Search over biaxial strain in the (0001) plane for a target band gap of CaLiAlF6 (P-31c)

Using GPAW with GLLB-SC, we change the biaxial strain in the (0001) plane for CaLiAlF6 (P-31c) until its band gap lies within 0.01 eV of 13.85 eV. All crystal structures had been relaxed with PBEsol before these calculations. Calculations are limited to the settings -1.5, -0.75, 0, +0.75 and +1.5 %.

A first calculation at 0 % yields 13.78 eV. Too low. With a single point the direction is unknown, so we try -1.5 %, which gives 13.90 eV. A straight line through the last two results points to roughly -0.87 %. We take -0.75 %, the nearest setting available, and get 13.85 eV. The result is close enough to 13.85 eV, and the search ends here.